Using vdW-DF2 in SIESTA, we calculate the minimum direct gap of 13 crystals that contain silicon one by one until a value of 2.90 eV, within 0.10 eV, is found. Relaxation of the crystal structures had been carried out earlier, with PBEsol. As a guide, the known values of the mean atomic mass are listed below for each candidate.

```
candidate	mean atomic mass (u)
SiSn (P3m1)	73.40
Si2SnO6 (C222)	30.10
Si3Ge3N8 (P-6)	29.59
TiSi2O6 (C222)	22.23
SiGeO4 (I4_1md)	27.45
ZrSiO4 (I4_1md)	30.55
Si2CO6 (C222)	18.24
Si2GeO6 (C2)	24.98
Zr2Si3C5 (R3m)	32.68
Hf3Si3N8 (P-6)	52.27
Zr3Si3N8 (P-6)	33.57
Si5GeN8 (Pm)	23.22
ZnSiO3 (Imm2)	28.29
```

The choice of the next candidate follows a tendency seen in earlier results for crystals that contain silicon, where a higher mean atomic mass mostly goes with a smaller minimum direct gap.

The search begins with TiSi2O6. Its minimum direct gap is 4.24 eV.

Since the result is too high, the next candidate should have a higher mean atomic mass. We choose Zr3Si3N8, with 33.57 u, and obtain 2.24 eV.

The last two results define a straight line that reaches the target at a mean atomic mass of about 29.83 u. The nearest candidate still available is Si3Ge3N8, with 29.59 u, and its result is 3.34 eV.

From the last two results, a linear estimate suggests a mean atomic mass of about 31.18 u. We therefore calculate ZrSiO4, whose mean atomic mass of 30.55 u is the closest left, and obtain 2.93 eV.

No further crystals need to be examined, since this one meets the target within the tolerance.